Which of these 16 crystals of space group P3m1 that contain arsenic comes to a bulk modulus of 58.20 GPa, within 1.00 GPa? Each is calculated in turn with LDA using GPAW. The candidates and their mean nearest-neighbour distances, as found in earlier calculations, are these:

| candidate | mean nearest-neighbour distance (Å) |
|---|---|
| Al3SbAs2 | 2.471 |
| GaB2SbAs2 | 2.182 |
| In3AsP2 | 2.531 |
| Al6SbAs5 | 2.453 |
| GaAlAs2 | 2.437 |
| AlGaInAs3 | 2.462 |
| Al2InAs3 | 2.460 |
| AlGa2As3 | 2.436 |
| GaInBiAs | 2.555 |
| In2AsP | 2.546 |
| AlGaSbAs | 2.491 |
| Al3As2P | 2.396 |
| Be2AsI | 2.239 |
| AlIn2SbAs2 | 2.584 |
| Al3AsP2 | 2.367 |
| AlGaBAs3 | 2.249 |

Within crystals of space group P3m1 that contain arsenic, earlier results link a larger mean nearest-neighbour distance to a lower bulk modulus in most cases. This points the search to the next candidate.

1. The calculation for In2AsP, the first candidate, gives 65.69 GPa.
2. The last value is too high. A larger mean nearest-neighbour distance points to AlIn2SbAs2, at 2.584 Å, which gives 58.63 GPa.

That settles the search: this crystal is the one wanted.